Calculations with LDA in Quantum ESPRESSO are used to identify, among 10 crystals of space group Pm-3m, a crystal with a density of states near the Fermi level of 1.14 states/eV per atom, within 0.04 states/eV per atom. Candidates are taken one at a time. Structural relaxation preceded these calculations and was performed with PBEsol.

Known values of the mean atomic mass for all candidates are given in the table.

| candidate | mean atomic mass (u) |
|---|---|
| Cr4C3N | 32 |
| Zr4C3N | 52 |
| Hf3TiN4 | 80 |
| ZrHf3N4 | 85 |
| Fe4N | 47 |
| AlFe3C | 41 |
| Hf4C3N | 96 |
| Hf3InN4 | 88 |
| GaCd3N | 84 |
| Fe4P | 51 |

For crystals of space group Pm-3m, a higher mean atomic mass has in earlier results usually been accompanied by a lower density of states near the Fermi level. The next candidate was selected accordingly.

1. The search begins with Hf3InN4, which gives 0.27 states/eV per atom.
2. This result is too low, so a crystal with a lower mean atomic mass is taken next: AlFe3C, with 41 u. It gives 1.18 states/eV per atom.

Its value lies within the tolerance, and it is thus the crystal sought.